Goal: find the share of Al replaced by In at which the volume per atom of Al2S3 (R-3c) reaches 17.58 Å³, within 0.30 Å³. We run MACE-MPA-0 calculations in MACE 0.3.16. We can run the calculations only at 0, 25, 50, 75 and 100 %.

First run at 75 %: 21.31 Å³. Too high so far, and the direction is unclear from a single run. We add a run at 50 %: 19.84 Å³. From the last two runs a straight line gives roughly 12 %. We take 0 % as the nearest setting. Result: 17.57 Å³. Done after three runs: 0 % yields 17.57 Å³, close enough to 17.58 Å³.